The aim was a volume per atom of 17.36 Å³ for Nb (bcc), within 0.03 Å³, by adjusting the pressure. All runs were vdW-DF-cx calculations in Quantum ESPRESSO. The calculations can only be run at 0, 2, 4 and 6 GPa.

To begin with I did a run at 0 GPa and got 17.54 Å³. So far the value had come out too high. As pressure lowers the volume per atom, the sensible next step was 2 GPa, and that run gave 17.35 Å³. That falls within the tolerance, so no further runs were needed.